At what biaxial strain in the plane normal to [001] does the volume per atom of BaTiO3 (cubic perovskite) come to 11.73 Å³, within 0.02 Å³? Calculations with LDA in the unnamed code answer this. The available settings are limited to -3, -1.8, -0.6 and 0 %.

At 0 %, the first calculation yields 12.18 Å³.

Our current value is too high, and stretching a crystal usually gives it more volume. The search therefore moves to -0.6 %, which gives 12.09 Å³.

From a straight line through the previous two runs, the estimate is about -3.00 %. The next run is at -3 %, as near to it as we can get, giving 11.72 Å³.

The result is close enough to the target, so we are done after three runs.